This study seeks the biaxial strain in the (100) plane that brings the mean nearest-neighbour distance of SiGe3O8 (P2/m) to 1.8670 Å, within 0.0010 Å, by means of rigid-ion Morse calculations with LAMMPS 22 Jul 2025. Runs could be performed exclusively at -1, 0, +1 and +2 %, and no intermediate settings were considered.

At +2 %, the first result is 1.8714 Å. The current value is too high. As stretching a crystal usually moves its atoms apart, the appropriate next setting is +1 %, for which the calculation returned 1.8676 Å. The result agrees with the target of 1.8670 Å within the tolerance, which concludes the search.